# Setting the density of ZrVC2 (P4/mmm) by biaxial strain in the (001) plane

This memo records a search for the biaxial strain in the (001) plane at which ZrVC2 (P4/mmm) has a density of 6.086 g/cm³, within 0.020 g/cm³, using r2SCAN in the unnamed code. The set of permitted settings is -1.5, 0, +1.5 and +3 %. Runs outside this set are not possible.

A first calculation at -1.5 % returns 6.362 g/cm³. Stretching a crystal usually lowers its density. With the value too high, this points to 0 % as the next setting. Result: 6.218 g/cm³.

Drawing a straight line through the last two points puts the target near +1.4 %. The run at +1.5 %, the closest available setting, gives 6.075 g/cm³. The result meets the target of 6.086 g/cm³ within tolerance. The search ends after three runs.